Which of 10 crystals that contain oxygen has a band gap of 2.570 eV, within 0.100 eV? Candidates are calculated one by one, using PBE+D3 in CP2K. Structural relaxation was carried out separately, with PBE, prior to these calculations.

Known values of mean atomic mass for the candidates are as follows.

```
candidate   structure  mean atomic mass (u)
Zn4SiGeO8         I-4                  35.0
NaLiCl2O8        Amm2                  19.1
Li16Sb2N8O        R-3                  17.9
SrSnO3           Pnma                  50.9
Si2GeSnO8          P3                  31.3
NaInO2           R-3m                  42.5
SiGeO4         P2_1/c                  27.5
CdSnO3           C2/m                  55.8
Na5AuSO2       P4/mmm                  41.8
Cd3CuO4          C2/m                  58.1
```

In crystals that contain oxygen, earlier calculations show the band gap tending to be smaller when the mean atomic mass is higher. Candidates are chosen with this in mind.

Na5AuSO2 was calculated first and gives 1.923 eV.

Next comes Zn4SiGeO8, chosen for its lower mean atomic mass of 35.0 u because the last result was too low, and it yields 2.207 eV.

The last two results, joined by a straight line, point to a mean atomic mass of about 26.3 u. SiGeO4, with 27.5 u, is the closest remaining candidate and gives 2.539 eV.

That identifies the crystal sought. The search is complete after three runs.